The task is to find the thickness of a hydrogen-capped film with (001) faces at which the ionisation energy of Si (diamond) reaches 5.352 eV, to within 0.030 eV. Calculations with PBEsol in VASP 6.6.1 are used to answer it. For this study, calculations are possible at 5.4, 10.9, 16.3 and 21.7 Å and at no other setting.

A first calculation at 16.3 Å yields 4.837 eV. This is too low, and a single run does not show which way to go, so a second run was made at 21.7 Å. It gives 4.762 eV. That moved away from the target, so we went the other way, to 10.9 Å, which gives 4.988 eV. Still short of the target, though moving towards it. At 5.4 Å, further on, the result is 5.362 eV. That is close enough to the target, and the search stops at this point.